The question is which biaxial strain in the (001) plane brings the volume per atom of Si3N4 (I-43d) to 9.59 Å³, within 0.01 Å³. Each run uses r2SCAN in VASP 6.6.1. Available settings for runs: 0, +0.5, +1 and +1.5 %, and none in between.

At 0 %, the result is 9.55 Å³. The current value is too low. As stretching a crystal usually gives it more volume, the search steps to +1 % and obtains 9.64 Å³. On a straight line through the last two points, the target lies at about +0.44 %. A run at the nearest setting, +0.5 %, gives 9.59 Å³. That is close enough to 9.59 Å³, within tolerance, so no further run is made.